## Screening crystals that contain sulfur for a target minimum direct gap

r2SCAN+rVV10 calculations in VASP, one candidate at a time, are used to find which of 10 crystals that contain sulfur reaches a minimum direct gap of 1.3 eV within 0.1 eV. The underlying crystal structures were obtained by relaxation with r2SCAN. Each candidate's mean atomic mass is available beforehand:

| candidate | structure | mean atomic mass (u) |
|---|---|---|
| MgPbS2 | Pmmn | 74 |
| GaInCdS4 | P222 | 61 |
| ZrHfSn2S8 | C2/m | 64 |
| CdCu2SiSeS3 | Cm | 55 |
| AlGaIn2S6 | P1 | 52 |
| MgZnS2 | R3m | 38 |
| ZnAl2S4 | I-4 | 35 |
| Ca5SeS4 | C2/m | 41 |
| KInS2 | R-3m | 55 |
| BaAg2SnS4 | I222 | 75 |

Earlier results for crystals that contain sulfur show that a higher mean atomic mass mostly goes with a smaller minimum direct gap, which guides the choice. KInS2 is tried first, with a minimum direct gap of 2.6 eV. This is too high, so a crystal with a higher mean atomic mass follows: MgPbS2 (74 u), giving 1.8 eV. Since the value lies above the target, we turn to BaAg2SnS4, whose mean atomic mass is higher at 75 u. It gives 1.3 eV. The search stops here: this is the crystal sought.